### Tuning the mean nearest-neighbour distance of KNaGeF6 (F-43m) by biaxial strain in the (001) plane

Target: a mean nearest-neighbour distance of 1.9891 Å for KNaGeF6 (F-43m), within 0.0007 Å. Setting: biaxial strain in the (001) plane. Method: PBEsol in SIESTA 5.4.2. Calculations are available only at -1.5, -1, -0.5 and 0 %.

Run one uses 0 % and gives 1.9981 Å.

The current result is too high. It is known that stretching a crystal usually moves its atoms apart. The search therefore moves to -0.5 %, which gives 1.9933 Å.

The last two runs suggest, by a straight line, about -0.94 %. The closest setting we can use is -1 %. It yields 1.9887 Å.

It matches the target of 1.9891 Å within the tolerance. No further runs are needed.

The following table gives every run in sequence.

```
strain (%)  mean nearest-neighbour distance (Å)
0                                        1.9981
-0.5                                     1.9933
-1                                       1.9887
```